The aim was a Fermi velocity of 6.183 ×10⁵ m/s for ScSe (rock salt), within 0.006 ×10⁵ m/s, by varying the strain along [111] under uniaxial stress. Calculations used PBE in VASP 6.6.1. Only 0, +0.8, +1.6 and +2.4 % are available as settings for the runs.

A first calculation at 0 % yields 6.270 ×10⁵ m/s. Since the first run used an extreme setting and came out too high, the search could only continue in one direction. +0.8 % was next and gave 6.222 ×10⁵ m/s.

The linear estimate is +1.45 %. The nearest setting we can use is +1.6 %. It gives 6.181 ×10⁵ m/s. This meets the target within the tolerance. The search required three runs.